Selecting a crystal from crystals of space group P4/mmm by its density

In this protocol the density of 14 crystals of space group P4/mmm is calculated one crystal after the other with PBE in VASP 6.6.1 until one of them reaches 7.21 g/cm³ within 0.40 g/cm³. The candidates are listed below together with their mean atomic mass, which is known beforehand.

```
candidate  mean atomic mass (u)
Na3AlO3                   20.56
V2SiN2                    31.60
CdHg5Te6                 156.75
Hf3F                     138.62
AsI                      100.91
Sn2Bi3O3                 114.04
NbMnN2                    43.96
TaRuGe3                   99.98
Sr3Br                     85.69
Ta2F                     126.97
Cl                        35.45
Al4Ir                     60.03
Ta2Si4B                   69.29
Ta3Ag                    162.68
```

For crystals of space group P4/mmm, earlier results indicate that a higher mean atomic mass mostly comes with a higher density, so the next candidate is picked accordingly.

The first candidate is V2SiN2, for which the density comes out as 4.37 g/cm³. Because the last result is too low, we move to Ta2Si4B, whose mean atomic mass of 69.29 u is higher. The calculation yields 6.90 g/cm³. The crystal therefore matches the target within the tolerance and is the one the search was looking for.